Which of 15 crystals of three elements reaches a formation energy of -1.7387 eV/atom, within 0.0700 eV/atom? We answer by computing candidates in turn with SevenNet-0 in SevenNet.

The table gives the mean nearest-neighbour distance of the candidates, taken from earlier calculations.

```
candidate,structure,mean nearest-neighbour distance (Å)
Ga2GeS,I-42d,2.46
TaSN,P2_1/c,2.23
Zr2HfN3,I4/mmm,2.27
ZnSnO3,C2/m,1.99
AlCuRh,Pmmm,2.50
Si3SnO8,R3m,1.64
Fe2Ni5Pt,Pmmm,2.49
Sc4AgPb,P-6m2,2.96
ScMn4Al8,I4/mmm,2.59
Mn3Fe2Ni5,P4/mmm,2.48
LaAl2Ga2,I4/mmm,2.73
HfCo6Ge6,P6/mmm,2.46
MgHgBi,half-Heusler,3.04
TiMnCo,Imma,2.45
Nb2SnC,P6_3/mmc,2.41
```

Among crystals of three elements, those with a larger mean nearest-neighbour distance mostly have a higher formation energy, according to earlier results. The search uses this trend.

The search begins with Sc4AgPb. Its formation energy is -0.3057 eV/atom.

This exceeds the target. The next candidate has a smaller mean nearest-neighbour distance. We choose Zr2HfN3, with 2.27 Å, which yields -1.7362 eV/atom.

With this result inside the tolerance, the search identifies this crystal and stops.